### Strain normal to the plane of Si2GeSnO8 (P1) as a function of biaxial strain in the (001) plane

This section determines the biaxial strain in the (001) plane at which Si2GeSnO8 (P1) has a strain normal to the plane of 0.8 %, within 0.1 %, using PBE in VASP. At present, runs can be set up at -3, -1.5, +1.5 and +3 % only.

At +3 %, the first run gives −1.4 %. Because a crystal that is stretched in a plane usually gets thinner across it, a value that is too low calls for a move toward +1.5 %. The run there gives −0.6 %.

The last two runs, joined by a straight line, point to about −1.1 %. Taking the nearest setting, −1.5 %, gives 0.6 %. At −3 %, beyond the last setting in the same direction, the result is 1.2 %. No setting reaches the target. The results for the neighbouring settings −3 % and −1.5 % lie on either side of 0.8 %, but neither is within the tolerance. Closest is −1.5 %, at 0.6 %. A straight line between the two results crosses 0.8 % at about −2.0 %.

Listed in the following table are all runs, in the order they were made.

```
strain (%)  normal strain (%)
3                        −1.4
1.5                      −0.6
−1.5                      0.6
−3                        1.2
```